# The longitudinal speed of sound across crystals of space group R3m and the search for a target value

The task is to find, among 9 crystals of space group R3m, a crystal whose longitudinal speed of sound is 5.971 km/s within 0.080 km/s. The calculations use PBEsol in VASP. They are done one candidate at a time. The following table lists the volume per atom of the candidates. All values come from earlier calculations.

```
candidate    volume per atom (Å³)
Zn5Te3Se2                  25.704
Zn5Te4Se                   26.825
ZnBeTeSe                   22.405
NaAgCl2                    27.124
Ge2SnN4                    11.069
Al2NiCu                    13.079
Al7Sb2As2P3                23.506
Ga4InSbAs4                 24.992
MgZnCd2O4                  13.950
```

For crystals of space group R3m, volume per atom and longitudinal speed of sound tend to move in opposite directions. A larger volume per atom mostly means a lower longitudinal speed of sound. This trend steers the search.

We start with MgZnCd2O4. The result is 5.118 km/s.

The result is too low. Ge2SnN4 has a smaller volume per atom, namely 11.069 Å³. It comes out at 7.370 km/s.

Linear estimate from the last two results: volume per atom about 12.859 Å³. Closest remaining candidate Al2NiCu (13.079 Å³) gives 5.938 km/s.

This crystal is the one sought. The search took three runs.